To find the biaxial strain in the (0001) plane at which WN (wurtzite) attains a volume per atom of 12.04 Å³, within 0.03 Å³, we performed a series of PBEsol calculations with VASP 6.6.1. Since runs are possible only at 0, +1.5, +3 and +4.5 %, the answer is restricted to these values.

Starting at 0 %, we obtain 11.59 Å³.

It is known that stretching a crystal usually gives it more volume. As the current result was too low, this pointed to +1.5 % as the next setting, and the run there gave 11.82 Å³.

A straight line through the last two results reaches the target at about +2.9 %. The nearest available setting is +3 %, which gives 12.03 Å³.

This is close enough to the target of 12.04 Å³ to fall within the tolerance, which ended the search.

A complete record of the runs discussed above is given in the table that follows, in the order of their execution.

| strain (%) | volume per atom (Å³) |
|---|---|
| 0 | 11.59 |
| 1.5 | 11.82 |
| 3 | 12.03 |